Finding the biaxial strain in the (001) plane at which Sc2ZnO4 (spinel) reaches a target strain normal to the plane

We look for the biaxial strain in the (001) plane at which Sc2ZnO4 (spinel) has a strain normal to the plane of -1.534 %. A difference of 0.200 % is allowed. The runs use rigid-ion Morse in LAMMPS. We can only run the calculation at -2, -1, +1 and +2 %. No other settings are available.

We begin with +2 % and obtain -2.000 %. So far the result is too low. Because a crystal that is stretched in a plane usually gets thinner across it, the next setting is -1 %. It gives 0.993 %.

The runs at -1 % and +2 % bracket the target. The next run is at +1 %, in between. The result is -0.996 %. There is no setting between +1 % and +2 %. The target, -1.534 %, falls between their results, but neither is close enough. The best we can do is +2 %, which gives -2.000 %. If the value changed linearly between the two, it would reach the target at about +1.5 %.